Goal: a density of states near the Fermi level of 1.42 states/eV per atom, within 0.05 states/eV per atom, among 9 crystals of space group P-6m2. Method rev-vdW-DF2, program CP2K 2026.2, one crystal per run. Input structures: relaxed with r2SCAN. Known mean atomic mass for all candidates:

```
candidate  mean atomic mass (u)
Rh9Mo                     102.2
MgTiInC                    49.8
NbMoN2                     54.2
MgHfInC                    82.4
MgTaInC                    83.0
Ti9Nb                      52.4
MgZrInC                    60.6
Pt9Mo                     185.2
WMoN2                      77.0
```

Earlier results for crystals of space group P-6m2 show that a higher mean atomic mass mostly goes with a higher density of states near the Fermi level. This guides the choice of candidates here.

MgZrInC first. Result 0.32 states/eV per atom.

To bring the result up, Pt9Mo is calculated next, with a higher mean atomic mass of 185.2 u. It gives 1.44 states/eV per atom.

This crystal fits. No further candidates checked.